Calculations with PBE+D3(BJ) in VASP were run on one candidate at a time to find which of 14 oxygen vacancies had a defect formation energy of 4.601 eV, within 0.200 eV.

Values of maximum shift of a host atom for each candidate, taken from earlier calculations, were as follows.

| candidate | crystal structure | defect | max. shift of a host atom (Å) |
|---|---|---|---|
| MgZn2Sn3O6 | Pm | O vacancy (next to 3 Sn and 1 Zn), cell of 23 atoms | 0.308 |
| Mg4H2O5 | P-3m1 | O vacancy (site 2 of 3), cell of 43 atoms | 0.951 |
| PtIrO4 | P-3m1 | O vacancy (next to 3 Ir), cell of 23 atoms | 0.143 |
| MgPbO2 | P4mm | O vacancy, cell of 31 atoms | 0.178 |
| WMoO4 | P-6m2 | O vacancy (next to 3 W), cell of 23 atoms | 0.018 |
| MgSn2O3 | P2_1/m | O vacancy (next to 4 Sn), cell of 23 atoms | 0.293 |
| Al2AsPO8 | P222 | O vacancy (next to 1 Al and 1 As), cell of 23 atoms | 1.551 |
| HfO2 | CdI2 type | O vacancy, cell of 26 atoms | 0.050 |
| Mg2ZnO3 | P-3m1 | O vacancy (next to 6 Mg), cell of 23 atoms | 0.010 |
| GeSnO4 | Cmmm | O vacancy (next to 1 Ge and 2 Sn), cell of 23 atoms | 0.192 |
| ZrO2 | CdI2 type | O vacancy, cell of 26 atoms | 0.073 |
| Hg2SiO4 | Fddd | O vacancy, cell of 27 atoms | 0.714 |
| AlHO2 | Cmc2_1 | O vacancy (4-fold site), +0.8% biaxial strain in the (010) plane, cell of 31 atoms | 0.043 |
| Si3As2O9 | P6_3/m | O vacancy (next to 1 As and 1 Si), cell of 27 atoms | 0.403 |

Candidates were picked using a trend seen in earlier results for oxygen vacancies, where those with a larger maximum shift of a host atom mostly showed a lower defect formation energy. The first calculation, for the O vacancy in GeSnO4, gave 3.844 eV. Being too low, the value called for a crystal with a smaller maximum shift of a host atom. The O vacancy in WMoO4, at 0.018 Å, was chosen and gave 4.656 eV. Its result lay close enough to the target of 4.601 eV, so this was the crystal that was looked for.